# Setting the mean nearest-neighbour distance of ZnS (zinc blende) by variation of biaxial strain in the (111) plane

Target for this series: a mean nearest-neighbour distance of 2.3260 Å for ZnS (zinc blende), within 0.0008 Å, by adjusting the biaxial strain in the (111) plane. Calculations are done with r2SCAN in VASP 6.6.1. No settings other than -1, -0.5, 0, +0.5 and +1 % could be computed in this series.

The initial run at 0 % returned 2.3327 Å.

The present result is too high, and because stretching a crystal usually moves its atoms apart, the appropriate side of the range is clear. The next run, at −0.5 %, returned 2.3263 Å. The target is thus met within the tolerance, and the search concludes.